Which biaxial strain in the (001) plane gives Ca2CuCl2O2 (I4/mmm) the right volume per atom

At which biaxial strain in the (001) plane does Ca2CuCl2O2 (I4/mmm) reach a volume per atom of 14.977 Å³, within 0.020 Å³? We answer that by running LDA calculations in Quantum ESPRESSO. The runs are limited to -1, 0, +1 and +2 %, with nothing in between.

At 0 %, the result is 14.824 Å³. The value so far is too low, and we know that stretching a crystal usually gives it more volume. That points us to +2 %, which gives 15.120 Å³. A straight line through the last two runs hits the target at about +1.0 %. The nearest setting we can use is +1 %, which gives 14.974 Å³. That lands inside the tolerance around the target of 14.977 Å³, so we stop.

Putting all of those runs in one place, in order, gives the following table.

```json
[
  {"strain (%)": 0, "volume per atom (Å³)": 14.824},
  {"strain (%)": 2, "volume per atom (Å³)": 15.120},
  {"strain (%)": 1, "volume per atom (Å³)": 14.974}
]
```